**Finding the share of S replaced by Se that gives FeS (single layer) a prescribed lattice parameter a**

The lattice parameter a of FeS (single layer) is to be brought to 3.6581 Å, with a tolerance of 0.0060 Å, by varying the share of S replaced by Se. All values are obtained from PET-OMat-S calculations in UPET 0.3.1. The settings at which a calculation may be performed are restricted to 0, 25, 50, 75 and 100 %.

A starting value of 3.5786 Å is obtained at 0 %.

The value from the first run, made at a limiting setting, is too low. The search is thus confined to one side, and 50 % is tried next, giving 3.6303 Å.

The linear estimate from the last two runs is about 77 %. Since 75 % is the nearest available setting, it is chosen, and it gives 3.6577 Å.

The result agrees with the target within the tolerance, so the search is stopped after three runs.

All runs described above are listed below in the order in which they were carried out.

| share replaced (%) | a (Å) |
|---|---|
| 0 | 3.5786 |
| 50 | 3.6303 |
| 75 | 3.6577 |